Calculations with PBEsol in Quantum ESPRESSO 7.5 were used to find the strain along [010] under uniaxial stress giving Al3Ag (Cmmm) a Fermi velocity of 11.631 ×10⁵ m/s, within 0.007 ×10⁵ m/s. Only the settings -0.8, 0, +0.8 and +1.6 % were available for the runs.

At 0 %, the first run gave 11.546 ×10⁵ m/s.

Too low so far. One run alone could not show the direction, and a second was made at +0.8 %, with 11.630 ×10⁵ m/s. That met the target of 11.631 ×10⁵ m/s within the tolerance, so the search stopped.